Target surface energy among films with (010) faces that contain tin

Among 14 films with (010) faces that contain tin, I search for a surface energy of 0.433 J/m² within 0.030 J/m², using PBEsol in the unnamed plane-wave code for one candidate after another. From earlier calculations, I already have the mean nearest-neighbour distance for every candidate:

\begin{tabular}{lrrr}
\hline
candidate & crystal structure & film & mean nearest-neighbour distance (Å) \\
\hline
Si4Ge3SnC2(010) & Cm & 3.6 Å & 1.990 \\
Ni3Sn3Bi(010) & Cm & 4.1 Å & 2.524 \\
MgSn2Pb2Se5(010) & Imm2 & 12.0 Å & 2.763 \\
SiGe3SnPb2C(010) & Amm2 & 8.3 Å & 2.375 \\
SnPb4Se5(010) & R-3m & 8.6 Å & 2.826 \\
Cu3AuSn4(010) & C2/m & 6.3 Å & 2.588 \\
ZnSnAsP(010) & Cc & 4.1 Å & 2.382 \\
CuAuSn8(010) & C222 & 17.4 Å & 2.743 \\
Ge4Sn2Te3Se3(010) & Cm & 12.5 Å & 2.689 \\
Si4Ge6SnPb(010) & Cm & 18.3 Å & 2.452 \\
InAgSn(010) & Amm2 & 5.2 Å & 2.915 \\
AuSn2Sb2(010) & Aea2 & 13.1 Å & 2.754 \\
Ti2GeSnO8(010) & Immm & 9.8 Å & 1.898 \\
SiSn2Pb(010) & P2\_1/m & 8.9 Å & 2.674 \\
\hline
\end{tabular}

Earlier results for films with (010) faces that contain tin show that those with a larger mean nearest-neighbour distance mostly have a lower surface energy. I used this to choose among the candidates. My first calculation is for AuSn2Sb2(010) and gives 0.328 J/m². To bring the value up, I pick SiSn2Pb(010), with a smaller mean nearest-neighbour distance (2.674 Å), and get 0.572 J/m². The last two results, joined by a straight line, suggest a mean nearest-neighbour distance of about 2.720 Å. I take CuAuSn8(010) (2.743 Å) as the nearest candidate left and get 0.448 J/m². This is the crystal I was looking for.